**Finding a wanted maximum atomic spin moment among crystals of space group R-3m**

Among 8 crystals of space group R-3m, I searched for one with a maximum atomic spin moment of 1.735 μB, within 0.090 μB. The calculations used PW91 in SIESTA, one candidate per run. I took structures that had already been relaxed with PBEsol. Earlier calculations give the density of states near the Fermi level of each candidate. Here they are:

| candidate | DOS within 0.2 eV of the Fermi level (states/eV per atom) |
|---|---|
| Ta4Fe2IrOs | 0.81 |
| Fe2Co3Ni3 | 1.39 |
| NiPt | 1.44 |
| Fe2Ni2AsP | 1.02 |
| Fe2Co3Pd3 | 0.96 |
| Fe2Co3Pt3 | 0.97 |
| CoRh | 1.46 |
| FeNi3 | 1.13 |

Earlier results tell us something about crystals of space group R-3m. When the density of states near the Fermi level is higher, the maximum atomic spin moment is mostly smaller. I relied on that.

The search began with Fe2Co3Pt3. That gives 2.966 μB. The value is too high. Next came Fe2Co3Ni3, with a higher density of states near the Fermi level of 1.39 states/eV per atom. That gives 2.736 μB. That is too high. So the next candidate has a higher density of states near the Fermi level: CoRh, at 1.46 states/eV per atom. It gives 1.773 μB. That matches the target of 1.735 μB. The search ends with this crystal, after three runs.